**Screening crystals that contain mercury by Debye temperature**

The aim is to find, among 16 crystals that contain mercury, one with a Debye temperature of 141.5 K, within 5.0 K. Candidates are calculated one by one with PET-OMAD-S in UPET 0.3.1. Candidates with their known mean atomic mass:

| candidate | structure | mean atomic mass (u) |
|---|---|---|
| Y2CdHg | P4/mmm | 122.7 |
| HgS | P6_3mc | 116.3 |
| Mg2CdHg3S6 | Cm | 79.6 |
| ZnCd4HgTe6 | Pm | 123.4 |
| Zn6CdHgS8 | P3m1 | 60.1 |
| Ba2SrHg3 | P-3m1 | 160.7 |
| HfCuAgHgS4 | I-4 | 84.8 |
| Cd2HgSe2S | Imm2 | 102.6 |
| Cd2HgSe3 | I-4m2 | 110.4 |
| Zn3Be2Hg3S8 | P3m1 | 67.0 |
| CdHg3TeS3 | P3m1 | 117.2 |
| ZnHgSiSe2S2 | C2 | 73.7 |
| HgS | zinc blende | 116.3 |
| HgF2 | fluorite | 79.5 |
| CuAgHgSnS4 | I-4 | 77.4 |
| ZnHgS2 | R3m | 82.5 |

Among crystals that contain mercury, a higher mean atomic mass has mostly gone with a lower Debye temperature in earlier results. The choice follows this trend.

The search starts with ZnCd4HgTe6, which gives 158.7 K.

The result exceeds the target, so a crystal with a higher mean atomic mass follows. Ba2SrHg3, with 160.7 u, gives 140.0 K.

A match. Search finished after two runs.